Finding the pressure that gives Co2NiIr (P4/mmm) the wanted lattice parameter c

The task is to find out at which pressure the lattice parameter c of Co2NiIr (P4/mmm) equals 6.95 Å, within 0.01 Å, using calculations with PBE in Quantum ESPRESSO. We can only run the calculations at the following settings: 0, 4, 8 and 12 GPa. Values in between are not available.

The first run, at 0 GPa, gives 7.10 Å. So far the value is too high. Here some physics helps: pressure usually shortens the lattice parameters. Following that, we try 4 GPa and get 7.05 Å.

With a straight line through the two latest results, we expect the target near 12.0 GPa. The nearest setting we have is 12 GPa, and there we get 6.95 Å. We have hit the target of 6.95 Å closely enough, so no more runs are needed. In total the search took three runs.